The in-plane stress of HBr (Cmc2_1) is to be brought to 0.12 GPa, within 0.03 GPa. The required biaxial strain in the (001) plane is found by runs with r2SCAN+D3(BJ), done in GPAW 26.7.0. No settings other than -2.4, -1.2, +1.2 and +2.4 % can be used for the runs.

The first run is made at +2.4 %. It gives 0.24 GPa. +1.2 % is chosen next. The reason is that the current value is too high and more stretching needs more tensile stress. The run at +1.2 % gives 0.13 GPa. This is within the tolerance, and the search ends.